## Strain along [001] under uniaxial stress required for a target minimum direct gap in SrMnSbF (P4/nmm)

For SrMnSbF (P4/nmm), the strain along [001] under uniaxial stress is sought at which the minimum direct gap equals 0.42 eV to within 0.01 eV. The runs are done with PBEsol in VASP. Runs are available only at -3, -1.5, 0, +1.5 and +3 %.

At 0 %, the first result is 0.50 eV.

The value is above the target. To find the direction, a second run is made at −1.5 %, giving 0.54 eV.

By a straight line through the two latest values, the target lies at about +3.0 %. At +3 %, the nearest setting, the result is 0.42 eV.

The target of 0.42 eV is met within the tolerance, and the search is complete.